**On the choice of thickness of a film with (110) faces that gives RuSi (CsCl type) a desired density of states near the Fermi level**

This section follows a search for the thickness of a film with (110) faces that gives RuSi (CsCl type) a density of states near the Fermi level of 0.353 states/eV per atom, within 0.020 states/eV per atom, the density of states near the Fermi level being calculated with PBE in FLEUR. The geometries on which these values rest were obtained earlier by relaxation with PBEsol. The calculations, however, can be carried out only at the settings 4.1, 6.2, 8.2 and 10.3 Å, and the answer must therefore be sought among these values.

At 8.2 Å, the starting point, the result is 0.431 states/eV per atom. Being too high, this calls for a change of setting, but its direction cannot be told from one run. A second run at 6.2 Å gives 0.523 states/eV per atom. This moved away from the target, so we turn to the other side and try 10.3 Å, which gives 0.351 states/eV per atom. The result falls within the tolerance of the target, and the search is complete after three runs.